Which of 10 crystals of two elements has a minimum direct gap of 1.5 eV, within 0.1 eV? To answer this, the minimum direct gap of one candidate after another is calculated with PW91 in FLEUR MaX-R8.1. All crystals were first relaxed with PBE+D3(BJ), and the calculations were then performed on the relaxed structures.

For all candidates, the mean atomic mass is known in advance, as shown below.

| candidate | structure | mean atomic mass (u) |
|---|---|---|
| InTe | R3m | 121.21 |
| MoSe2 | P6_3/mmc | 84.63 |
| HfS2 | CdI2 type | 80.87 |
| HfSe2 | CdI2 type | 112.14 |
| MgCl2 | CdI2 type | 31.74 |
| MoS2 | P6_3/mmc | 53.36 |
| CdCl2 | R-3m | 61.10 |
| WSe2 | P6_3/mmc | 113.93 |
| Sb2S3 | R-3m | 67.94 |
| SnSe2 | CdI2 type | 92.22 |

Among crystals of two elements, a higher mean atomic mass has mostly gone together with a smaller minimum direct gap in earlier results, and the search uses this as a guide.

The first candidate is HfS2, and its minimum direct gap comes out as 1.8 eV.

The result lies above the target, so the next choice is MoSe2, with a higher mean atomic mass of 84.63 u. This gives 1.5 eV.

That value is close enough to the target of 1.5 eV, so this crystal is the one sought.